Among 16 crystals of space group R-3m, we look for a band gap of 5.421 eV within 0.200 eV. Candidates are run one after another, with HSE06@PBE in GPAW. The relaxed structures come from r2SCAN. We already have the mean atomic mass for each crystal, listed below.

```
candidate   mean atomic mass (u)
Ba2PCl                     85.27
LaTlTe2                   149.62
Ga4Cl7                     47.91
Sr3Nb2O8                   44.36
Sr3As2O8                   41.59
ZrGeO4                     37.98
Ca3P2O8                    23.86
GaAs                       72.32
NaLaO2                     48.47
KLuS2                      69.55
LaY3Zr4O14                 45.20
RbBiF4                     61.74
KBiF4                      54.01
K4ZnAs2                    53.09
NaRhO2                     39.47
Mg2GaIn3O8                 42.20
```

Earlier results show a trend for crystals of space group R-3m. A higher mean atomic mass usually comes with a smaller band gap. We choose candidates with this in mind. The first candidate is KLuS2. Its band gap comes out as 3.388 eV. Below target. Sr3As2O8 has a lower mean atomic mass, 41.59 u, and gives 6.055 eV. The linear estimate is a mean atomic mass of about 48.24 u. The closest remaining candidate is NaLaO2, at 48.47 u, which gives 5.510 eV. This crystal fits, and the search is done after three runs.